Question: which of 14 crystals of three elements has a phonon-limited resistivity at 300 K of 5.7 μΩ cm, within 1.0 μΩ cm? The phonon-limited resistivity at 300 K is calculated one candidate at a time with r2SCAN in the unnamed code. Known Drude plasma energies of the candidates, from earlier calculations:

```
candidate	structure	Drude plasma energy (eV)
TiTaAl4	Amm2	4.54
Ti2GaN	R3m	3.76
AuPdSn2	P-3m1	7.03
HfMoSi	Ima2	2.35
In3NiPd	P3m1	5.40
SrIrGe3	I4mm	4.08
Li2ZnAl	F-43m	7.25
Hf2Al3Ir	R-3m	4.11
Y3Mg2In	P-3m1	2.80
TiTa2Mo3	P4/mmm	7.36
Ti2CuMo	P4/mmm	4.80
CaAg2Ge2	I4/mmm	5.39
ZrHf2C3	I4/mmm	3.34
IrWGe2	Heusler	5.66
```

In earlier results for crystals of three elements, Drude plasma energy and phonon-limited resistivity at 300 K mostly move in opposite directions: a higher Drude plasma energy goes with a lower phonon-limited resistivity at 300 K. The next candidate is chosen on that basis. Starting with TiTaAl4: 15.8 μΩ cm. The result is too high. Moving to a higher Drude plasma energy, IrWGe2 at 5.66 eV gives 31.0 μΩ cm. The rule of thumb fails for IrWGe2: its result moved away from the target. So Drude plasma energy is not the only factor. The search goes on. To bring the value down, Li2ZnAl is chosen for its higher Drude plasma energy (7.25 eV). Result: 6.2 μΩ cm. This crystal matches the target within the tolerance, which ends the search after three runs.